The question: at which share of Si replaced by Pb does the density of Si3Ge4Sn (Amm2) reach 5.285 g/cm³, within 0.100 g/cm³? Calculations with PBE in the unnamed plane-wave code answer it. Runs are available only at 0, 33.3, 66.7 and 100 %.

We begin at 100 %. The result is 6.564 g/cm³. The first run used an extreme setting. Its value is too high. Only settings on one side remain. The next run uses 33.3 %. It gives 5.261 g/cm³. The target was 5.285 g/cm³. This result lies within the tolerance, so we stop after two runs. Exactly 5.285 g/cm³ would correspond to about 34.5 %, interpolated between the runs.